At what biaxial strain in the (111) plane does SrH2 (fluorite) have a minimum direct gap of 2.552 eV, to within 0.008 eV? I find out with calculations in Quantum ESPRESSO, using PBEsol. I can only run calculations at the following settings: -2.4, -1.2, 0, +1.2 and +2.4 %.

The run at 0 % comes first and gives 2.600 eV.
Too high. To find the direction I need a second point, and at -1.2 % I obtain 2.558 eV.
This meets the target of 2.552 eV within the tolerance, so no further run is needed.